**Finding the biaxial strain in the (010) plane that gives Mo2Se3S (Imm2) a chosen density**

At what biaxial strain in the (010) plane does the density of Mo2Se3S (Imm2) come to 6.49 g/cm³, within 0.02 g/cm³? Calculations with rev-vdW-DF2 in VASP 6.6.1 answer this. The available settings are limited to -1, 0, +1 and +2 %.

At 0 %, the first calculation yields 6.43 g/cm³. Our current value is too low, and stretching a crystal usually lowers its density. The search therefore moves to -1 %, which gives 6.53 g/cm³. The target of 6.49 g/cm³ sits between the results for -1 % and 0 %, two neighbouring settings, but neither comes within the tolerance. The search therefore ends with no setting found. The closer result belongs to -1 % at 6.53 g/cm³, and a straight line between the two gives about -0.6 % as the point where the target would be met.